The task is to find the biaxial strain in the (001) plane that brings the band gap of NaMgF3 (Pnma) to 6.757 eV, within 0.010 eV. Calculations with PBEsol+D3(BJ) in VASP answer it. Before these calculations, r2SCAN relaxes all crystal structures. At present the workflow accepts just the settings 0, +0.75, +1.5 and +2.25 %.

The first run, at 0 %, gives 6.964 eV. At the outermost setting the first run gives a value that is too high. The remaining candidates all lie on one side, and the next run, with +1.5 %, gives 6.836 eV. A straight line through the last two runs reaches the target at about +2.43 %. The nearest available setting is +2.25 %, and it gives 6.762 eV. The value is close enough to 6.757 eV, so no further runs follow.